### Finding the biaxial strain in the (001) plane that gives ZnTe (zinc blende) a desired volume per atom

For ZnTe (zinc blende), we searched for the biaxial strain in the (001) plane that brings the volume per atom to 26.99 Å³, allowing a deviation of 0.02 Å³, using LDA as implemented in VASP. Runs are available at -1, -0.5, 0, +0.5 and +1 % and at no other settings.

At +1 %, the starting point, the result is 27.34 Å³.

The value so far is too high. Since stretching a crystal usually gives it more volume, the next run moved to +0.5 %, which gave 27.23 Å³.

A straight line through the last two runs reaches the target at about −0.59 %. The nearest available setting is −0.5 %, which gives 26.99 Å³.

The run at −0.5 % gives 26.99 Å³, which meets the target, so we stop here after three runs.